The aim of this search is to find the biaxial strain in the (11-20) plane at which the minimum direct gap of Sr6Li2SbAsO12 (R-3) reaches 4.269 eV, within 0.020 eV. Each setting is checked by a calculation with r2SCAN in the unnamed code. No runs can be made between the listed settings, which are -1.6, -0.8, 0, +0.8 and +1.6 %.

At +0.8 %, the starting point, the result is 4.033 eV. Because the result is too low and one run cannot tell which way to go, +1.6 % is tried as a second setting, giving 3.945 eV. A straight line through the last two runs reaches the target at about −1.35 %. The nearest available setting is −1.6 %, which gives 4.267 eV. The value is close enough to the target, and the workflow ends the search at this point.